# Target Fermi velocity among crystals of space group R-3m that contain cadmium

Among 12 crystals of space group R-3m that contain cadmium, we search for one with a Fermi velocity of 10.38 ×10⁵ m/s, within 0.20 ×10⁵ m/s. Candidates are calculated one at a time with PBE in VASP. The mean nearest-neighbour distance of each candidate is known from earlier calculations:

| candidate | mean nearest-neighbour distance (Å) |
|---|---|
| Cd2SbBr | 3.0170 |
| MnCdO2 | 2.2735 |
| Cd2SbCl | 2.9849 |
| Cd2PCl | 2.7695 |
| Cd2BiCl | 3.0567 |
| Cd2AsI | 2.9262 |
| ZnCdTe2 | 2.9406 |
| ZnCdSe2 | 2.7433 |
| Cd2TeS | 2.8632 |
| Cd2SbI | 3.0597 |
| CdHg | 3.0643 |
| InCd3 | 3.1178 |

In crystals of space group R-3m that contain cadmium, earlier results link a larger mean nearest-neighbour distance mostly to a higher Fermi velocity. This trend guides which candidate comes next.

The search begins with MnCdO2, at 2.33 ×10⁵ m/s. This is too low, so a crystal with a larger mean nearest-neighbour distance is next: ZnCdTe2, at 2.9406 Å. It gives 5.29 ×10⁵ m/s. The value is below the target. A candidate with a larger mean nearest-neighbour distance, InCd3 at 3.1178 Å, gives 10.27 ×10⁵ m/s. With the target of 10.38 ×10⁵ m/s met within tolerance, this crystal ends the search. In total, three runs were made.